For Mn2AlCo (F-43m), the maximum instantaneous d-shell moment depends on the biaxial strain in the (110) plane. We look for the setting that gives 3.48 μB, within 0.02 μB, using PBEsol+DMFT in w2dynamics 1.1.5 on the bands of Quantum ESPRESSO 7.5. The crystal structures were relaxed beforehand with r2SCAN, a different method from the one used for these values. The calculations assume a paramagnet at 600 K. Not every setting can be computed. The runs are limited to -3, -1.5, 0, +1.5 and +3 %.

The search begins at 0 %, and this run gives 3.42 μB. Too low. Since one run gives no direction, the next run is at -1.5 %, and it yields 3.31 μB. A linear estimate from the last two runs puts the target at about +0.8 %. The closest setting we can use is +1.5 %, and it gives 3.48 μB. This meets the target of 3.48 μB within the tolerance. The search took three runs.